We determine the biaxial strain in the (001) plane at which the density of RbClO4 (F-43m) reaches 2.581 g/cm³ to within 0.006 g/cm³, using PBE calculations performed with CP2K. Runs could be performed exclusively at -1.2, 0, +1.2 and +2.4 %, and no intermediate settings were considered.

A first calculation is made at 0 %, giving 2.541 g/cm³. The value obtained so far is too low. Since stretching a crystal usually lowers its density, the next run used −1.2 %, which gave 2.580 g/cm³. This falls within the tolerance, and the search is accordingly concluded.